The question was which of 15 crystals that contain gold would give a density of 7.37 g/cm³, with a tolerance of 0.40 g/cm³. Candidates were calculated one after the other with r2SCAN+rVV10 in VASP. Before the search, the mean atomic mass of every candidate was already known. The values are listed here.

```
candidate         structure  mean atomic mass (u)
NaAuC2N2                R-3                    45
InCoAgAu              I-4m2                   120
LuAu              CsCl type                   186
AuS2                   Fmmm                    87
CuAu2Sn             Heusler                   144
TaAu3                P4/mmm                   193
NbAu3                P4/mmm                   171
AuO2                   R-3m                    76
LaAuO3     cubic perovskite                    77
BeAu2SiC2             P-6m2                    76
CsAu              CsCl type                   165
Au3Pd            Cu3Au type                   174
Ni2AuSn             Heusler                   108
YAuH4                  Cmmm                    48
Cd2AgAu             Heusler                   132
```

Among crystals that contain gold, earlier results indicated that the density was mostly higher where the mean atomic mass was higher. The search was guided by this.

1. The first candidate was NbAu3, whose density came out at 16.41 g/cm³.
2. The result was above the target, and we moved to a lower mean atomic mass with YAuH4 (48 u), which gave 7.40 g/cm³.

This crystal met the requirement, and no further candidates were checked.